Which of 11 crystals of the CsCl type has a lattice parameter a of 3.23 Å, within 0.02 Å? We calculate the lattice parameter a for one candidate at a time with SevenNet-l3i5 in SevenNet 0.13.0. Each candidate's mean atomic mass is known in advance, as the following table shows.

| candidate | mean atomic mass (u) |
|---|---|
| GaRu | 85.40 |
| TiW | 115.85 |
| InRh | 108.86 |
| AlCo | 42.96 |
| WSi | 105.96 |
| AlRh | 64.95 |
| TiAg | 77.87 |
| TaMo | 138.45 |
| AlIr | 109.60 |
| MnNi | 56.82 |
| NiB | 34.75 |

Among crystals of the CsCl type, earlier results indicate that the mean atomic mass and the lattice parameter a tend to rise together. This is used to guide the choice. First up is AlIr, which gives 3.02 Å. Since the result is below the target, the next candidate should have a higher mean atomic mass. We pick TaMo (138.45 u), which gives 3.23 Å. It therefore matches the target of 3.23 Å, and the search is complete.